This search goes through 12 crystals of space group R3m to find one with a volume per atom of 18.0 Å³ within 1.0 Å³. The calculations use PBE in VASP 6.6.1, one crystal at a time. For all candidates, the mean atomic mass is known in advance. The values are as follows.

| candidate | mean atomic mass (u) |
|---|---|
| Ba4Er | 143 |
| SbSe | 100 |
| BAs2 | 54 |
| Al3Si2N3 | 22 |
| Al5N | 25 |
| KC | 26 |
| TiC | 30 |
| Si3Sn | 51 |
| Ga4BAs3 | 64 |
| InRuS3 | 62 |
| Bi7Sb | 198 |
| KSi2 | 32 |

The choice of candidates is guided by earlier results for crystals of space group R3m, in which a higher mean atomic mass mostly came with a larger volume per atom.

We start with Ga4BAs3, which gives 21.0 Å³.

That is above the target, so we choose Si3Sn, whose mean atomic mass of 51 u is lower. It gives 24.0 Å³.

Contrary to the rule of thumb, Si3Sn lies further from the target than before. So the mean atomic mass does not decide alone, and we go on. To bring the value down, we go to a lower mean atomic mass. The candidate KC, at 26 u, gives 40.7 Å³.

Against expectation, the result for KC is further off. The mean atomic mass is only a rough guide, and the search proceeds. Since the value is too high, the next candidate is Al3Si2N3, with a lower mean atomic mass of 22 u. Its result is 13.0 Å³.

This is too low, so a crystal with a higher mean atomic mass is next: Al5N, whose mean atomic mass is 25 u. It gives 17.9 Å³.

This crystal therefore meets the requirement, which completes the search.